This entry seeks the strain along [1-100] under uniaxial stress at which CuRhO2 (R-3m) has a uniaxial stress of 1.1 GPa. A deviation of 0.2 GPa is accepted. The runs use PBEsol in GPAW 26.7.0. Only the settings -1.6, -0.8, +0.8 and +1.6 % are available for runs.

The first run, at +1.6 %, gives 2.3 GPa.

The result up to now is too high. The relevant fact is that more stretching needs more tensile stress. This points toward +0.8 %. At +0.8 % the value is 1.2 GPa. This lies within the tolerance, and the search ends.